Finding the right biaxial strain in the (0001) plane for a target density in Ag (hcp)

At which biaxial strain in the (0001) plane does the density of Ag (hcp) come to 10.00 g/cm³, within 0.02 g/cm³? I tried to answer this with PBE calculations in SIESTA 5.4.2. The settings available to me were limited to -3.6, -2.4, -1.2 and 0 %.

I started at 0 % and got 9.85 g/cm³.

So far the value was too low. It is well established that stretching a crystal usually lowers its density, so the next setting to try was -1.2 %, and it gave 10.01 g/cm³. This is within the tolerance, so the search is over.